## The electron affinity of films that contain aluminium and the search for a match

This search runs through 9 films that contain aluminium, one calculation at a time, until one has an electron affinity of 3.081 eV, within 0.060 eV. All calculations use HSE06@PBE in GPAW 26.7.0. The crystal structures used here had been relaxed beforehand with a different method, PBEsol. Earlier calculations already provide the band gap of each candidate, as listed below.

```
candidate          crystal structure    film  band gap (eV)
TaAlO4(100)                     C2/m  11.6 Å            5.9
AlIn2As3(100)                  I-4m2   6.3 Å            0.8
Al2GaN3(11-20)                  P3m1   9.4 Å            3.5
Al2GaP3(11-20)                  P3m1   5.8 Å            1.2
AlGa4InAs2P4(010)                 Cm  11.9 Å            1.5
AlGaPN(010)                       Cm   5.2 Å            2.0
AlAsN2O(010)                      Cc   5.8 Å            3.2
AlInP2(11-20)                    R3m   8.0 Å            2.1
Al2SiO5(001)                    Cmcm   9.1 Å            7.1
```

Earlier results for films that contain aluminium show that those with a larger band gap mostly have a smaller electron affinity. This trend guides the choice among the candidates.

First in line is AlGa4InAs2P4(010), with a result of 4.128 eV. The result is above the target. Turning to a crystal with a larger band gap, we pick Al2GaN3(11-20) (3.5 eV) and get 3.072 eV. The value now falls within the accepted range around the target, so this is the crystal the search was after.